Selecting from crystals that contain lanthanum a crystal with a wanted maximum zone-centre phonon frequency without LO shift

Task: search 12 crystals that contain lanthanum for a maximum zone-centre phonon frequency without LO shift of 349.5 cm⁻¹ within 20.0 cm⁻¹, running MACE-MPA-0 in MACE 0.3.16 for one candidate at a time. Start from volume per atom, known for each candidate from earlier calculations.

| candidate | structure | volume per atom (Å³) |
|---|---|---|
| CaLaTa2O6 | Fm-3m | 13.2 |
| LaTi2TaO8 | I-4m2 | 13.5 |
| LaNbAl2O7 | Cmcm | 12.3 |
| BaLa3As3S | P-6m2 | 34.5 |
| SrLaGaO4 | I4mm | 13.6 |
| LaLuO3 | C2/m | 14.8 |
| LaAlAsP | P3m1 | 28.4 |
| LaSn2 | Cmce | 29.7 |
| RbLaIrO4 | I4mm | 14.7 |
| LaScAl2O6 | P3m1 | 11.3 |
| LaScTa2O8 | Cm | 13.9 |
| LaGdSeO2 | P3m1 | 19.6 |

Earlier results for crystals that contain lanthanum show volume per atom and maximum zone-centre phonon frequency without LO shift mostly moving in opposite directions: a larger volume per atom, a lower maximum zone-centre phonon frequency without LO shift. The next candidate is chosen accordingly. Calculating LaLuO3 first yields a maximum zone-centre phonon frequency without LO shift of 532.4 cm⁻¹. This is too high, so a crystal with a larger volume per atom comes next: LaGdSeO2, with a volume per atom of 19.6 Å³. It gives 380.5 cm⁻¹. To bring the value down, we choose a larger volume per atom. LaAlAsP has 28.4 Å³ and gives 337.1 cm⁻¹. Its value matches 349.5 cm⁻¹ within the tolerance, so this is the crystal looked for.